# Matching a target electron affinity within a set of sheets that contain germanium

Sought: which of 11 sheets that contain germanium has an electron affinity of 5.4 eV, within 0.1 eV. The electron affinity is calculated with r2SCAN+rVV10 in VASP 6.6.1, one candidate at a time.

The candidates and their band gap, taken from earlier calculations:

```
candidate	form	band gap (eV)
Ge2Sb2S5	parallel, S over a deeper S	0.635
GeSnBi4Te8	single layer	0.863
GeSnSeS	2 layers	1.098
GeSn2Se6	single layer	0.786
Ge2TeSe	2 layers	0.971
GeSnSb4Te8	single layer	0.610
Ge2Sb2Se5	2 layers	0.428
Sc2Ge2S5	2 layers	1.075
GeSe	2 layers	1.450
TiGeO3	single layer	1.920
GeH	3 layers	1.405
```

Previous results for sheets that contain germanium indicate that a larger band gap mostly comes with a smaller electron affinity. Candidates were chosen with this in mind.

A first calculation, for Sc2Ge2S5, gives 5.0 eV. Since the last value falls short of the target, a candidate with a smaller band gap is chosen. GeSn2Se6 (0.786 eV) gives 5.4 eV. The target of 5.4 eV is met by this crystal. The search is complete after two runs.